**Finding the biaxial strain in the (0001) plane that gives GaIn6Te6Se (R3m) a chosen volume per atom**

Which biaxial strain in the (0001) plane gives GaIn6Te6Se (R3m) a volume per atom of 29.56 Å³, within 0.04 Å³? We find out by calculation with PET-MAD-S 1.6 in UPET 0.3.1. Only the settings -1, 0, +1 and +2 % are open to us.

The first run, at 0 %, gives 29.02 Å³. So far the value is too low. We know that stretching a crystal usually gives it more volume. The search therefore moves to +2 %. The result is 29.54 Å³. This falls within the tolerance. No further runs are needed.